We look among 13 crystals of space group Cm for one whose density is 3.3 g/cm³, to within 0.2 g/cm³. Each candidate is calculated separately with r2SCAN in VASP 6.6.1. The table lists the known mean atomic mass of each candidate.

```
candidate,mean atomic mass (u)
Sc3AlIn3N7,43.2
Si6GeSn,45.0
Pb6TeSe3S2,139.3
CdCu2SnTeSe3,90.3
Al2InBi2As,110.3
AlGa2In3Sb6,103.5
MgZn2Si2GeP6,39.1
HfCu2HgSeS3,85.2
Mg3ZnCd2Se3S3,58.0
Ge3SnPb3C,121.3
SiGeN2O,28.9
Y3Sc2In3N8,50.8
Zn2SeS,60.4
```

In earlier results for crystals of space group Cm, mean atomic mass and density mostly rise together: a higher mean atomic mass, a higher density. That tells us where to look.

The first crystal calculated is Ge3SnPb3C. Result: 7.4 g/cm³. Too high, so we go to a lower mean atomic mass: MgZn2Si2GeP6 (39.1 u), which gives 3.2 g/cm³. That matches the target of 3.3 g/cm³, so this crystal is the one, found after two runs.